Among 10 crystals that contain tin, which one reaches an effective electron mass of 0.333 mₑ within 0.006 mₑ? The effective electron mass is calculated for a single candidate at a time, using r2SCAN in VASP 6.6.1. The table below gives the minimum direct gap for each candidate, as obtained in earlier calculations.

```
candidate      structure  minimum direct gap (eV)
HfSi2Ge4SnO16         Cm                     2.90
Cd2SnPb2Se5          R3m                     0.63
SrCaHfSnO6          Pmmm                     4.47
HfSnS4              Imma                     0.79
MgSn2TeO6          Fm-3m                     2.64
ZrSnS4              Imma                     0.72
TiGe2SnO6          Fm-3m                     2.21
HfSnO4            I4_1/a                     3.83
Ba2SrSn3O9        P4/mmm                     2.34
SiGeSn2O8           Imm2                     2.50
```

Previous results for crystals that contain tin point to a simple trend, in which those with a larger minimum direct gap mostly also have a larger effective electron mass. The choice of candidates follows this trend. TiGe2SnO6 goes first, with an effective electron mass of 0.307 mₑ. Since this falls short, the next candidate should have a larger minimum direct gap. We take MgSn2TeO6, with 2.64 eV, and get 0.305 mₑ. The rule of thumb fails for MgSn2TeO6, whose result lies further from the target. So the minimum direct gap is not all that counts. We continue. To bring the result up, we choose HfSi2Ge4SnO16, whose minimum direct gap is larger at 2.90 eV. The calculation gives 0.332 mₑ. The value agrees with the target within the tolerance, and the search is complete after three runs.